The volume per atom of TaP (NiAs type) depends on the pressure. Which pressure gives 15.05 Å³, within 0.02 Å³? MACE-MPA-0 calculations in MACE are used to find out. Runs are available only at 0, 2.5, 5 and 7.5 GPa.

The search starts at 0 GPa. The result is 15.30 Å³. The value so far is too high. Since pressure lowers the volume per atom, the next setting is 5 GPa. It gives 15.04 Å³.

This meets the target of 15.05 Å³. No further runs. By interpolation between runs, the setting for exactly 15.05 Å³ is about 4.81 GPa.